The target is a maximum zone-centre phonon frequency without LO shift of 438.40 cm⁻¹ with a tolerance of 20.00 cm⁻¹, among 11 crystals that contain gallium. Calculations use HISS in the unnamed code, one candidate at a time. From earlier calculations, the candidates have the following mean nearest-neighbour distances:

| candidate | mean nearest-neighbour distance (Å) |
|---|---|
| GaAgO2 (R-3m) | 2.0110 |
| Ga2TeSeS (Cc) | 2.3708 |
| Ga2Cu2Se3S (C2) | 2.3373 |
| LuGaO3 (R-3c) | 1.9920 |
| YGaO3 (R-3c) | 2.0029 |
| AlGaIn2Se4 (I-42m) | 2.5875 |
| AlGaIn2Te4 (I-42m) | 2.8155 |
| GaCuSe2 (I-42d) | 2.4139 |
| ScGaO3 (R-3c) | 1.9611 |
| GaIn3N4 (P-43m) | 2.0291 |
| BaMgGa3 (I-4m2) | 2.8375 |

Earlier results for crystals that contain gallium show that those with a larger mean nearest-neighbour distance mostly have a lower maximum zone-centre phonon frequency without LO shift. This guides the choice.

For GaCuSe2, the first candidate, the calculated maximum zone-centre phonon frequency without LO shift is 257.40 cm⁻¹. The result lies below the target. A crystal with a smaller mean nearest-neighbour distance comes next, GaAgO2 (2.0110 Å), and gives 706.92 cm⁻¹. The last two results, joined by a straight line, point to a mean nearest-neighbour distance of roughly 2.2517 Å. Among those left, Ga2Cu2Se3S is closest at 2.3373 Å, and its result is 352.65 cm⁻¹. To raise the value, the next choice has a smaller mean nearest-neighbour distance: GaIn3N4, with 2.0291 Å, giving 657.43 cm⁻¹. No untried candidate has a mean nearest-neighbour distance between 2.0291 Å and 2.3373 Å, which is where the results and the search rule place the wanted crystal. The search therefore stops here. Of all results, the one for Ga2Cu2Se3S came closest, with 352.65 cm⁻¹.